Selection from zinc-doped crystals that contain nitrogen by substitution energy

The substitution energy is calculated with PBEsol in VASP for one candidate at a time, until one of 15 zinc-doped crystals that contain nitrogen gives 1.55 eV within 0.20 eV.

For each candidate, the change in volume per atom from previous calculations is shown in the table below.

| candidate | crystal structure | defect | change in volume (%) |
|---|---|---|---|
| GaAl3N4 | Pm-3m | Zn-doped, cell of 32 atoms | 0.2 |
| Ti2AlN | P6_3/mmc | Zn-doped, cell of 32 atoms | 0.0 |
| GaN | Cmc2_1 | Zn-doped, −1.2% biaxial strain in the (11-20) plane, cell of 32 atoms | 0.2 |
| KNa2BN2 | I4/mmm | Zn-doped, cell of 30 atoms | 0.3 |
| Al2In4PN5 | Cm | Zn-doped, cell of 24 atoms | 0.2 |
| Sc3Al2N5 | R-3m | Zn-doped, cell of 40 atoms | 0.8 |
| B4AsN3 | Pmm2 | Zn-doped, cell of 32 atoms | 3.7 |
| GaAlN2 | Cm | Zn-doped, cell of 36 atoms | 0.7 |
| AlGa2In3N6 | P3m1 | Zn-doped, cell of 36 atoms | -1.7 |
| Sc3In2N5 | C2/m | Zn-doped, cell of 30 atoms | -1.2 |
| AlN | wurtzite | Zn-doped, cell of 48 atoms | 0.6 |
| Al3Ga2InN6 | P3m1 | Zn-doped, cell of 36 atoms | 0.6 |
| Al3GaIn2N6 | Cm | Zn-doped, cell of 36 atoms | -1.5 |
| AlGa2As2N | Imm2 | Zn-doped, cell of 30 atoms | -0.2 |
| Al2Ga3InN6 | P-4m2 | Zn-doped, cell of 48 atoms | -1.1 |

The choice is guided by a trend seen in earlier results for zinc-doped crystals that contain nitrogen: the change in volume per atom and the substitution energy mostly rise together. Zn-doped Al3GaIn2N6 is calculated first, giving 1.15 eV. This is too low, so a crystal with a larger change in volume per atom is taken next: Zn-doped Al2Ga3InN6, with -1.1 %. It gives 0.73 eV. The value for Zn-doped Al2Ga3InN6 departs from the target despite the rule of thumb, indicating that the change in volume per atom is not decisive by itself. The search proceeds. Since the value is too low, Zn-doped Ti2AlN is calculated next for its larger change in volume per atom of 0.0 %. The result is 0.59 eV. Zn-doped Ti2AlN does not follow the rule of thumb, as its result moved away from the target. The change in volume per atom thus does not account for everything, and the search is continued. Since the value is too low, Zn-doped Sc3Al2N5 is calculated next for its larger change in volume per atom of 0.8 %. The result is 3.99 eV. Too high. A smaller change in volume per atom is chosen next, that of Zn-doped GaAl3N4 (0.2 %), which yields 1.68 eV. The search among the crystals ends here, since this one fulfils the condition.